Search over share of Sc replaced by Al for YSc5N6 (P2/m). Target formation energy: −1.3290 eV/atom within 0.0100 eV/atom. Each run is a PBEsol calculation in Quantum ESPRESSO. The choice is limited to 0, 20, 60, 80 and 100 %. Runs at other settings are not possible.

The search starts at 60 %, which gives −1.4364 eV/atom. Below target. With one point the trend is unknown, so 80 % is tried next. Result: −1.3564 eV/atom. Not far enough yet. Going on to 100 % gives −1.2904 eV/atom. The target −1.3290 eV/atom lies between the results for 80 % and 100 %. These two are neighbours among the available settings. Both results are outside the tolerance. The closest is 80 %, at −1.3564 eV/atom. Linear interpolation puts the target at about 88 %.